To find which of 9 crystals that contain hafnium has a minimum direct gap of 4.2 eV within 0.1 eV, I calculated the candidates one by one with SCAN in GPAW 26.7.0.

The table below gives the volume per atom of every candidate, taken from earlier calculations.

```
candidate,structure,volume per atom (Å³)
Hf2Si2SO7,Cm,12.117
HfNiSi,half-Heusler,15.659
HfPbO3,cubic perovskite,14.012
HfIrSb,half-Heusler,20.201
HfInAu,half-Heusler,21.588
HfC,zinc blende,15.685
HfSnO3,cubic perovskite,13.904
ZrHfO4,Cmmm,12.582
HfNiSn,half-Heusler,18.305
```

In earlier results for crystals that contain hafnium, the ones whose volume per atom is larger mostly have a minimum direct gap that is smaller. This trend, which I apply only within crystals that contain hafnium, guided the choice.

1. For the first candidate, HfPbO3, the calculation gives 2.8 eV.
2. Because this is too low, I picked Hf2Si2SO7 next, with a smaller volume per atom (12.117 Å³). The calculation yields 4.2 eV.

This crystal is therefore the one I was looking for.